Calculations with r2SCAN+D3(BJ) in VASP were used to find the biaxial strain in the (0001) plane that brings the maximum zone-centre phonon frequency without LO shift of MgI2 (CdI2 type) to 270.59 cm⁻¹ within 1.00 cm⁻¹. Within this data set, the setting takes the values -1.6, -0.8, 0, +0.8 and +1.6 % only.

Starting at 0 %, the calculation gives 264.72 cm⁻¹. Too low. With only one run, the direction is unknown, so +1.6 % was tried next. The result is 254.34 cm⁻¹. From a straight line through the previous two runs, the target is expected at about -0.90 %. The next run was therefore made at -0.8 % and gives 270.00 cm⁻¹. This meets the target within the tolerance, so the search terminates.